Screening films that contain indium by ionisation energy

This section describes a search over 11 films that contain indium. The target is an ionisation energy of 5.383 eV, with a tolerance of 0.040 eV, and each ionisation energy is computed with HSE06@PBE in GPAW, one candidate at a time. Before these calculations, the structures were relaxed with a different method, PBEsol.

The candidates and their band gap, as known from earlier calculations, are these:

| candidate | crystal structure | film | band gap (eV) |
|---|---|---|---|
| In2TeS(110) | Pmn2_1 | 7.8 Å | 1.3 |
| AlGa2In3P6(100) | C2 | 18.0 Å | 1.9 |
| Al3In3SbAs3P2(10-10) | P31m | 18.6 Å | 1.6 |
| NaInTeSe(100) | C2/m | 12.0 Å | 2.4 |
| In2AsP(110) | I-42d | 8.4 Å | 1.6 |
| Al5InO9(0001) | – | 13 Å, In at the surface | 3.6 |
| In2PN(110) | – | 8 Å, N at the surface | 0.3 |
| Al2In3SbP4(010) | Cm | 4.1 Å | 2.3 |
| Al2InP3(100) | I-4m2 | 7.9 Å | 2.0 |
| Al2GaInN4(11-20) | P3m1 | 8.1 Å | 2.4 |
| In2SbP(110) | – | 8 Å, Sb at the surface | 1.0 |

In films that contain indium, as earlier results show, the ionisation energy is mostly higher when the band gap is larger. This served as our guide in the search.

1. First we calculate Al5InO9(0001) and obtain 5.754 eV.
2. Since the value is too high, the next choice is NaInTeSe(100), with a smaller band gap of 2.4 eV. Its result is 6.214 eV.
3. Against expectation, NaInTeSe(100) took us further from the target. The band gap is clearly not the only factor, so we keep searching. Since the value is too high, the next choice is In2TeS(110), with a smaller band gap of 1.3 eV. Its result is 5.749 eV.
4. A linear estimate from the last two results gives a band gap of about 0.4 eV. The closest remaining candidate is In2PN(110), at 0.3 eV. It gives 5.360 eV.

This crystal therefore meets the requirement, which completes the search after four runs.